It is asked which of 12 crystals that contain caesium has a mean nearest-neighbour distance of 3.1585 Å, within 0.0200 Å. The mean nearest-neighbour distance is calculated with PET-OMAD-S in UPET for one candidate at a time.

The candidates are listed below together with their mean atomic mass, which is already known.

| candidate | structure | mean atomic mass (u) |
|---|---|---|
| Cs2NaYBr6 | Fm-3m | 85.7 |
| Cs2LiLaCl6 | Fm-3m | 62.4 |
| Cs3I2Br | P4/mmm | 122.1 |
| Cs2Pd3Se4 | Fddd | 100.1 |
| CsRbSnI5Br | Imm2 | 116.8 |
| Cs2Ca2BrCl5 | Cmmm | 60.3 |
| CsGeI2Br | Pmmm | 107.8 |
| Cs2ScAsSe | P-6m2 | 92.9 |
| Cs2ClF | P4/mmm | 80.1 |
| CsSnI2Cl | P4/mmm | 108.2 |
| CsRbSnI3Br3 | C2 | 106.4 |
| Cs2InAgBr3Cl3 | Fmm2 | 83.5 |

Among crystals that contain caesium, earlier results indicate that the mean nearest-neighbour distance is mostly larger where the mean atomic mass is higher. The candidates are selected with this in mind. The search begins with Cs2InAgBr3Cl3, and its mean nearest-neighbour distance is found to be 2.8326 Å. This result is too low, so a crystal with a higher mean atomic mass is taken next: CsRbSnI3Br3, with a mean atomic mass of 106.4 u. It gives 2.9265 Å. A crystal with a higher mean atomic mass is needed because the last value is too low. The choice falls on Cs3I2Br (mean atomic mass 122.1 u), which gives 3.8013 Å. A straight line through the last two points meets the target at a mean atomic mass of about 110.6 u. The candidate nearest to this among those left is CsSnI2Cl (108.2 u), which gives 3.1455 Å. This crystal is therefore the one that was sought, and the search ends.